## Search for a target formation energy among crystals that contain hafnium

Among 13 crystals that contain hafnium, I want the one whose formation energy comes to -3.5714 eV/atom within 0.1000 eV/atom. The formation energy is calculated with LDA in SIESTA 5.4.2, candidate by candidate.

From earlier calculations I already have the mean nearest-neighbour distance of each candidate:

```
candidate    structure  mean nearest-neighbour distance (Å)
ZrHfTiS6            R3                                 2.44
HfTiW2Mo2         Imm2                                 2.76
Hf4CoIr3Sb4      P-43m                                 2.63
HfTiN2Cl2         Pmm2                                 2.18
ZrHfTiTe6           R3                                 2.79
ZrHfTiN3          P3m1                                 2.18
ZrHfTi2S8         P2/m                                 2.43
HfSiO4        I4_1/amd                                 1.70
ZrHfNbMoO8          P2                                 2.01
HfSi3Ge2N8          Cm                                 1.86
HfO2          fluorite                                 2.16
Zr4HfN5           R-3m                                 2.25
Hf4ZnSn           C2/m                                 2.88
```

My choice follows earlier results for crystals that contain hafnium, in which a larger mean nearest-neighbour distance mostly came with a higher formation energy.

I start with HfSi3Ge2N8: -1.1294 eV/atom. Too high, so next a crystal with a smaller mean nearest-neighbour distance: HfSiO4, at 1.70 Å. It gives -3.6359 eV/atom. This is the crystal I was looking for, and the search ends after two runs.